Which biaxial strain in the (10-10) plane brings the mean nearest-neighbour distance of GaInCu2O4 (P-3m1) to 1.9423 Å within 0.0010 Å? Runs with PET-OMat-S in UPET 0.3.1 answer this. The search is limited to 0, +0.8, +1.6 and +2.4 %. Runs at other settings are not possible.

The first run, at +0.8 %, gives 1.9275 Å. So far the result is too low. We know that stretching a crystal usually moves its atoms apart. This points to +1.6 %, which gives 1.9347 Å. A straight line through the last two points gives about +2.44 %. The nearest available setting is +2.4 %. It yields 1.9423 Å. This is within the tolerance, so the search ends.